Search over biaxial strain in the (10-10) plane for a target volume per atom of CdS (wurtzite)

At which biaxial strain in the (10-10) plane does the volume per atom of CdS (wurtzite) come to 25.413 Å³, within 0.070 Å³? I used Stillinger-Weber calculations in LAMMPS 22 Jul 2025 to find out. Calculations are possible at -1, 0, +1 and +2 % only, and at no other setting.

At 0 %, the first run gives 24.833 Å³.
The current value is too low. From physics, stretching a crystal usually gives it more volume. The next setting is therefore +2 %, and there the value is 25.559 Å³.
Since the target falls between the results at 0 % and +2 %, the next run was at +1 %, between the two. The result is 25.195 Å³.
The target of 25.413 Å³ lies between the results for +1 % and +2 %, two neighbouring settings, but neither result is within the tolerance. The closer of the two is +2 %, with 25.559 Å³. A straight line between the two results reaches 25.413 Å³ at about +1.6 %.